The in-plane stress of Li2CdSiO4 (C2/m) depends on the biaxial strain in the (001) plane. Target: 4.7 GPa, tolerance 0.6 GPa. Each run is a PBEsol calculation in VASP. The calculations cover -2.4, -1.2, +1.2 and +2.4 %. No other settings are available.

Run 1 at -2.4 % gives -6.3 GPa. The last result was too low. The next step follows because more stretching needs more tensile stress. It is -1.2 %, which gives -2.9 GPa. By a straight line through the last two results, the target lies at about +1.5 %. Closest setting: +1.2 %. It gives 2.6 GPa. A linear estimate puts the target near +2.1 %. The run at +2.4 %, the nearest available, gives 4.8 GPa. The result is close enough to 4.7 GPa. The search ends here, after four runs.